The aim is the biaxial strain in the (0001) plane at which NbWTe4 (P-6m2) has a density of states near the Fermi level of 0.682 states/eV per atom, within 0.007 states/eV per atom. Runs with rev-vdW-DF2 in VASP are used to find it. The available settings are limited to -2, -1, 0, +1 and +2 %.

The search starts at 0 %, which gives 0.594 states/eV per atom. This is too low, and one run does not show which way to go. A second run at -2 % gives 0.686 states/eV per atom. The value is close enough to the target, so no further run is needed. The search took two runs.